For AlGa2As3 (P3m1), which biaxial strain in the (0001) plane gives a density of 4.495 g/cm³ within 0.010 g/cm³? Calculations with GFN1-xTB in tblite decide. Only the settings -1.2, 0, +1.2 and +2.4 % are available for calculation.

First result, at 0 %, is 4.664 g/cm³. The value so far is too high. Since stretching a crystal usually lowers its density, the next setting is +1.2 %, on the side this indicates. It gives 4.581 g/cm³. A straight line through the last two runs reaches the target at about +2.4 %. The nearest available setting is +2.4 %, which gives 4.497 g/cm³. 4.497 g/cm³ at +2.4 % is within the tolerance. Search finished after three runs.